The aim is to find the biaxial strain in the (001) plane at which Pt2SiSn (Pmn2_1) has a density of 13.14 g/cm³, within 0.02 g/cm³. The density is calculated with PET-OMAD-S in UPET. Runs are possible only at the following settings: -2, -1, 0, +1 and +2 %.

Run 1 is made at -2 %. Result: 13.40 g/cm³. With the result too high, the search turns to the side indicated by physics: stretching a crystal usually lowers its density. Accordingly, -1 % is run next and returns 13.27 g/cm³. The last two runs define a straight line that meets the target at about 0.0 %. At 0 %, the nearest setting available, the result is 13.15 g/cm³. This meets the target of 13.14 g/cm³ within the tolerance, and the search is complete after three runs.